### Which share of Al replaced by Pb brings LaAlO3 (R-3c) to the wanted lattice parameter c?

Our target is a lattice parameter c of 13.146 Å for LaAlO3 (R-3c), within 0.040 Å. We vary the share of Al replaced by Pb and calculate each setting with PBEsol in the unnamed code. At present the workflow accepts just the settings 0, 7.14, 12.5 and 25 %.

The first result is 13.048 Å, at 0 %. At the outermost setting the first run gives a value that is too low. The remaining candidates all lie on one side, and the next run, with 12.5 %, gives 13.249 Å. By a linear estimate, the target lies at about 6.1 %. The run at 7.14 %, the nearest available setting, gives 13.145 Å. That meets the tolerance, and the search for 13.146 Å ends here.